# A minimum direct gap target and a screen of crystals that contain nitrogen

Among 8 crystals that contain nitrogen, which one reaches a minimum direct gap of 0.96 eV, within 0.10 eV? Candidates are calculated one by one with G0W0@PBE in VASP. All calculations start from structures already relaxed with PBE. Each candidate's mean atomic mass is already available and listed here.

```
candidate       mean atomic mass (u)
Ga2InN3 (P3m1)                  49.4
Al3GaP2N2 (Pm)                  30.1
GaAlN2 (R3m)                    31.2
SiGeN2O (Cc)                    28.9
Ga3AlN4 (P3m1)                  36.5
InP2N3 (Cm)                     36.5
YIn2N3 (Immm)                   60.1
WN2 (Fd-3m)                     70.6
```

The choice is guided by a trend seen in earlier results for crystals that contain nitrogen: a higher mean atomic mass mostly goes with a smaller minimum direct gap. The first candidate is WN2, and its minimum direct gap comes out as 0.84 eV. With the last result too low, YIn2N3 follows (mean atomic mass 60.1 u, which is lower), and it gives 0.92 eV. With that, the search is over, since this crystal meets the target within tolerance.